The task is to find the pressure that gives AgCl (rock salt) a volume per atom of 19.742 Å³. The result may differ from the target by 0.080 Å³. Each run uses PBEsol in GPAW. Calculations are available only at 0, 1.5, 3 and 6 GPa.

A first calculation at 0 GPa yields 20.180 Å³.
The last value was too high. It is known that pressure lowers the volume per atom. We therefore try 3 GPa. With this setting the result is 19.271 Å³.
The last two runs define a straight line. That line meets the target at about 1.4 GPa. The next run is at the nearest available setting, 1.5 GPa, and gives 19.693 Å³.
The result lies within the tolerance. The search took three runs in total.